For Au2S (Pn-3m), we seek the pressure at which the volume per atom equals 24.103 Å³ within 0.060 Å³, using PET-MAD-S 1.6 calculations in UPET 0.3.1. For reference, the available settings are 0, 1, 2 and 4 GPa, and no others.

The first run, at 0 GPa, gives 24.809 Å³. The value so far is too high. Since pressure lowers the volume per atom, the next run moves to 2 GPa, which gives 24.137 Å³. This falls within the tolerance, so the search is complete.